The search looks among 10 crystals of space group P3m1 that contain carbon for one with an elastic constant C33 of 344 GPa, within 8 GPa. Each candidate is calculated in turn with PET-OMat-S in UPET. Earlier calculations provide the volume per atom of all candidates. They are collected in the table below.

| candidate | volume per atom (Å³) |
|---|---|
| Ti2NbCN2 | 10.29 |
| Hf2NbCN2 | 11.71 |
| Si12SnC3 | 17.05 |
| TiSiSnC | 17.94 |
| Al5Ga5C6N2 | 11.96 |
| HfNbWC3 | 11.43 |
| Zr2NbCN2 | 11.98 |
| TiVC | 11.98 |
| Hf2TaSiC2 | 14.01 |
| TaSnPbC | 21.59 |

For crystals of space group P3m1 that contain carbon, earlier results link a larger volume per atom with a lower elastic constant C33 in most cases. The choice of the next candidate followed this rule.

The first candidate is HfNbWC3. Its elastic constant C33 is 488 GPa. This lies above the target. A larger volume per atom is needed. Hf2TaSiC2 has 14.01 Å³ and gives 349 GPa. The crystal meets the condition. The search took two runs.